**The biaxial strain in the (111) plane that gives AlCo (P2_13) a chosen density of states near the Fermi level**

The task is to find a biaxial strain in the (111) plane for AlCo (P2_13). At that biaxial strain in the (111) plane, the density of states near the Fermi level should be 0.93 states/eV per atom, within 0.01 states/eV per atom. Calculations with PBEsol in SIESTA answer this. The settings at which a calculation may be performed are restricted to 0, +1.2, +2.4 and +3.6 %.

At +1.2 %, the first run yields 0.85 states/eV per atom. The result falls short of the target. A second run is needed to find the direction. At +3.6 % the value is 0.93 states/eV per atom. This result is within the tolerance. In total the search used two runs.